Which of 13 crystals of three elements attains a minimum direct gap of 0.497 eV, within a tolerance of 0.100 eV? Candidates are calculated in turn, at the TPSS level in VASP 6.6.1. Structural relaxation had been carried out in advance with r2SCAN+rVV10.

The mean atomic mass is already known for every candidate and is listed in the following table.

```
candidate  structure  mean atomic mass (u)
PbSnS2          Amm2                  97.5
AlB2N3          Cmcm                  15.1
AlBN2           Pmm2                  16.5
GaB2N3          Cmcm                  22.2
InB2N3          Cmcm                  29.7
ScB2N3          Cmcm                  18.1
W4Te7Se           Cm                 142.3
GaBN2           Pmm2                  27.1
SnPBr           P3m1                  76.5
SnPbSe2         Amm2                 121.0
Sn2SeS        Pmn2_1                  87.1
GeBi2Se4         R3m                 115.2
SnAsBr          P3m1                  91.2
```

Which candidate to try is decided with reference to crystals of three elements, for which earlier work shows that a higher mean atomic mass is mostly accompanied by a smaller minimum direct gap.

First in line is InB2N3, with a calculated minimum direct gap of 0.772 eV. To lower the result, a candidate with a higher mean atomic mass is needed, and SnPBr (76.5 u) is calculated next, giving 1.232 eV. The result for SnPBr has moved away from the target, contrary to the rule of thumb, so the mean atomic mass is evidently not all that matters. The search continues nonetheless. To lower the result, a candidate with a higher mean atomic mass is needed, and GeBi2Se4 (115.2 u) is calculated next, giving 0.401 eV. As the value lies within the tolerance of the target, this crystal is the one sought, found after three runs.